The biaxial strain in the (001) plane at which Gd2O3 (C2/m) reaches a target volume per atom

This section searches for the biaxial strain in the (001) plane that brings the volume per atom of Gd2O3 (C2/m) to 14.58 Å³, within 0.03 Å³. All runs use CHGNet 0.3.0 in the chgnet package. Only the settings -3.6, -2.4, -1.2 and 0 % are open to us for calculations.

At −3.6 %, our first run yields 14.16 Å³. The current value is too low, and stretching a crystal usually gives it more volume. The next setting is therefore −2.4 %. It returns 14.38 Å³. The last two runs suggest, by a straight line, that the target lies at about −1.3 %. We therefore run at −1.2 %, the closest available choice, and get 14.59 Å³. This meets the target of 14.58 Å³ within the tolerance, and the search finishes after three runs.